Using VASP 6.6.1 with PBE, runs at several settings were made to find the pressure at which the volume per atom of NbCu2 (P6_422) is 14.031 Å³, within 0.020 Å³. Only the settings 0, 1.5, 3 and 4.5 GPa were available for the runs.

Starting at 0 GPa, the calculation returns 14.432 Å³. It is known that pressure lowers the volume per atom. As the current value was too high, this pointed towards 3 GPa, and that run returned 14.166 Å³. The last two runs give a straight line that meets the target at roughly 4.5 GPa, and the run at the closest available setting, 4.5 GPa, gives 14.043 Å³. That is within the tolerance, so this run concluded the search.

All the runs discussed so far are summarised below in the sequence in which they were performed.

```
pressure (GPa)  volume per atom (Å³)
0                             14.432
3                             14.166
4.5                           14.043
```